## Matching a desired transverse speed of sound across crystals of three elements

We seek, among 14 crystals of three elements, a crystal whose transverse speed of sound equals 1.883 km/s to within 0.100 km/s, calculating the transverse speed of sound of each candidate in turn with the unnamed plane-wave code using HSEsol. For each of the candidates, the mean nearest-neighbour distance has already been calculated in earlier work, and these values are collected in the table below.

```
candidate,structure,mean nearest-neighbour distance (Å)
NiPd2Sn,P4/mmm,2.731
Cd3PbSe4,Pm-3m,2.872
CdPb3Se4,Pm-3m,2.995
CrMoP2,P-3m1,2.326
InCuSn,half-Heusler,2.733
WSiGe,I4mm,2.600
MgScCu2,Heusler,2.746
InNiSn,half-Heusler,2.637
Y3CdN,Pm-3m,2.589
Ta6AlNi,Pm-3,2.598
CrMoP2,P-6m2,2.337
YInO3,R3c,2.134
CuPd2Sn,P4/mmm,2.744
SrNiF6,R-3m,1.860
```

For crystals of three elements, earlier results show that the mean nearest-neighbour distance and the transverse speed of sound mostly move in opposite directions, with a larger mean nearest-neighbour distance usually coinciding with a lower transverse speed of sound, and the search made use of this.

MgScCu2 is taken as the first candidate and yields 2.749 km/s. Too high a result leads next to CdPb3Se4, whose mean nearest-neighbour distance of 2.995 Å is larger, and the calculation gives 1.944 km/s. This crystal is therefore the one that was sought, and the search ended there.